The aim was a mean nearest-neighbour distance of 1.777 Å for In2SiGeO7 (Cm), within 0.001 Å, by adjusting the biaxial strain in the (100) plane. All runs were PBE calculations in the unnamed plane-wave code. The set-up only allows runs at -1.5, -0.75, 0, +0.75 and +1.5 %, so I can't check any intermediate values.

The first run, at 0 %, gave 1.774 Å. Because stretching a crystal usually moves its atoms apart, a value that is too low tells you which side of the range to search. I therefore went to +0.75 % and got 1.778 Å. That falls within the tolerance, so no further runs were needed.